Our question: which of 9 crystals of four elements has a formation energy of -2.253 eV/atom, within 0.090 eV/atom? We calculate the formation energy for one candidate at a time, with r2SCAN in the unnamed code. The table below lists the mean atomic mass of each candidate. These values are already known.

| candidate | structure | mean atomic mass (u) |
|---|---|---|
| HfTaVC3 | Imm2 | 74.4 |
| K2TlBi3S6 | C2/m | 91.8 |
| Sc3Ga2InN6 | Cm | 39.4 |
| GaCuHg2Se4 | I-4 | 106.3 |
| Ca2LaRuO6 | R-3 | 41.6 |
| Ba2ZrTiO6 | Fm-3m | 51.0 |
| TiW2MoO8 | Cm | 53.3 |
| Ga4Bi2AsP | Cm | 100.3 |
| TiTaNb2C4 | P2/m | 57.8 |

In earlier results for crystals of four elements, mean atomic mass and formation energy mostly rise together. So we pick candidates by their mean atomic mass.

Our first calculation is for Ga4Bi2AsP. It gives -0.150 eV/atom. Too high, so the next pick has a lower mean atomic mass. That is TiW2MoO8, at 53.3 u, and it comes out at -2.281 eV/atom. That is our crystal. In total we made two runs.